We are looking among 11 crystals of 5 elements for one with a mean nearest-neighbour distance of 1.995 Å, give or take 0.030 Å. Candidates are calculated one by one with PET-MAD-S 1.6 in UPET 0.3.1. Here is the known mean atomic mass for every candidate.

```
candidate              mean atomic mass (u)
BaNaGa2InP4 (P-42m)                   59.83
Na3Sc3Ag6AsP5 (P3)                    60.05
YSc2AlGa4N8 (I-4m2)                   37.30
MgHfZnSnO6 (R3)                       48.29
Zn3Al3Sb2AsSe3 (Cm)                   69.37
Al3Ga2InAs2P4 (P1)                    50.75
La2Al3Ga3Pd3Pt (P3m1)                 90.19
In2CuAgSe2S2 (P-4)                    77.89
Ag5PS4ICl (Pm)                        71.74
CaLiLaHf3O9 (P3m1)                    57.69
Sc2AlGa3In2N8 (C2/m)                  41.73
```

Earlier work on crystals of 5 elements gives a useful rule of thumb: higher mean atomic mass, mostly larger mean nearest-neighbour distance. That is what steers the next pick.

First up is In2CuAgSe2S2, with a mean nearest-neighbour distance of 2.432 Å.

That is too high, so we move to a crystal with a lower mean atomic mass: Al3Ga2InAs2P4, at 50.75 u. It gives 2.395 Å.

Too high. Next is YSc2AlGa4N8, whose mean atomic mass is lower at 37.30 u, and it gives 1.975 Å.

That matches the target of 1.995 Å, and the search ends with this crystal.